How the lattice parameter a of Ga6SbAs3P2 (Cm) responds to share of Ga replaced by Al

We seek the share of Ga replaced by Al for which the lattice parameter a of Ga6SbAs3P2 (Cm) equals 14.866 Å within 0.003 Å. The calculations are done with PBEsol using VASP 6.6.1. Runs were possible only at the settings 0, 33.3, 50, 83.3 and 100 %.

The starting point is 50 %. It gives 14.882 Å. The result is above the target. With only one point, the direction is unknown. A run at 0 % gives 14.851 Å. By a linear estimate, the target lies at roughly 24 %. The run is made at 33.3 %, the nearest available setting. It returns 14.867 Å. This is close enough to the target value of 14.866 Å. The search therefore ends.